### HfS2 (single layer): setting the band gap by strain along a shortest lattice vector under uniaxial stress

Search log for HfS2 (single layer): which strain along a shortest lattice vector under uniaxial stress gives a band gap of 2.31 eV, with a tolerance of 0.01 eV? Each point is a GLLB-SC calculation in GPAW. Relaxation of the structures was done separately, with PBEsol, ahead of these runs. Available settings for the runs: 0, +1, +2 and +4 %, and no others.

Run 1, at 0 %, comes out at 2.29 eV. Since the opening run already used the extreme setting and fell short, the search can only move one way from here. Running +1 % next: 2.32 eV. Close enough to 2.31 eV. Done after two runs. Between the runs, interpolation places the exact target of 2.31 eV at about +0.67 %.